Search among crystals that contain lanthanum for a given band gap

Among 14 crystals that contain lanthanum, one with a band gap of 4.269 eV, within 0.200 eV, is sought. Each candidate gets its own r2SCAN calculation in VASP 6.6.1. Known formation energy of the candidates, taken from earlier calculations:

| candidate | structure | formation energy (eV/atom) |
|---|---|---|
| La5Bi3 | P6_3/mcm | -1.0039 |
| La3AlO6 | Cm | -3.5619 |
| LaLu2YO6 | P4/mmm | -3.2635 |
| LaScO3 | R-3c | -3.8626 |
| La2ScTaO7 | Cmmm | -3.4801 |
| LaSc2AlN4 | I-4m2 | -1.4170 |
| La2BiO2 | I4/mmm | -2.9820 |
| LaFeO3 | cubic perovskite | -2.7123 |
| LaLuMgO4 | Aem2 | -3.4722 |
| NaLaHf2O6 | P4/mmm | -3.5984 |
| Ac3La | Cu3Au type | 0.0145 |
| K3LaBr6 | Fm-3m | -2.1207 |
| LaYCl6 | P-6 | -2.6794 |
| La3Cd2Hg | P-3m1 | -0.4477 |

For crystals that contain lanthanum, earlier calculations found a smaller band gap mostly where the formation energy is higher. The next candidate is picked on that basis.

Starting with LaFeO3: 0.000 eV.

To raise the result, the next crystal has a lower formation energy: LaScO3, at -3.8626 eV/atom. Its calculation gives 4.631 eV.

Following a straight line through the last two results, a formation energy of about -3.7727 eV/atom should fit. NaLaHf2O6, with -3.5984 eV/atom, is the nearest remaining and gives 4.166 eV.

That matches the target of 4.269 eV within the tolerance. Search done after three runs.